Target: a lattice parameter a of 3.441 Å for HfTiO4 (Pmmn), to within 0.001 Å. Variable: pressure. Calculations: PBEsol, VASP 6.6.1. Calculations are available only at 0, 2, 4 and 8 GPa.

Starting at 0 GPa, the value obtained is 3.447 Å. The result is too high. The next setting, 4 GPa, was taken on the side indicated by the fact that pressure usually shortens the lattice parameters. It gave 3.434 Å. A straight line through the last two results puts the target near 1.8 GPa. At 2 GPa, the nearest setting available, the value is 3.441 Å. The deviation from the target 3.441 Å is within the tolerance, so the search stops here.